# Locating the pressure at which Ga3InSe3S (P3m1) attains a given change in volume per atom

At which pressure does the change in volume per atom of Ga3InSe3S (P3m1) come to -9.66 %, within 0.50 %? This was determined from MACE-MPA-0+D3(BJ) calculations performed in MACE. Runs are available at 1.5, 3, 4.5 and 6 GPa and at no other settings.

The first calculation, at 4.5 GPa, gave -12.36 %.

With the value too low and only one run available, the direction was uncertain, so a second calculation was carried out at 3 GPa. It gave -9.64 %.

With this value inside the tolerance, the search was concluded.

An interpolation between the runs indicates that -9.66 % itself would be obtained at roughly 3.01 GPa.